# Selecting among crystals that contain oxygen by band gap

Calculations with HSE06 in VASP are used to find, among 13 crystals that contain oxygen, one whose band gap is 2.25 eV within 0.20 eV. Candidates are taken one at a time. All crystal structures were relaxed beforehand with r2SCAN.

For every candidate, the mean atomic mass is known in advance:

```
candidate	structure	mean atomic mass (u)
Y3Sc3Ta2O14	C2	45
AlGa3O6	R3	33
Y2O3	Ia-3	45
SrWO4	I4_1/a	56
BaTiO3	cubic perovskite	47
HfAl4Si2GeO14	Cm	29
TaAlSiGeO8	I-4m2	36
Cu2PbO2	C2/c	73
Al4Ag3AuO8	Imm2	47
SrTiO3	Imma	37
Si2SnO6	C2	30
LaCdPO	R-3m	75
La2YSc3O9	P3m1	43
```

Previous work on crystals that contain oxygen shows that a higher mean atomic mass usually goes with a smaller band gap. Within crystals that contain oxygen, this serves as a guide when choosing which candidate to calculate.

1. For La2YSc3O9, the first candidate, the band gap comes out at 4.62 eV.
2. This is too high, so the next candidate has a higher mean atomic mass: SrWO4, with 56 u. It gives 6.07 eV.
3. This goes against the rule of thumb: SrWO4 lies further from the target, showing that mean atomic mass is not the whole story. The search goes on. Since the result exceeds the target, LaCdPO is chosen next for its higher mean atomic mass of 75 u. Its value is 2.14 eV.

The search therefore ends here, after three runs, with this crystal as the answer.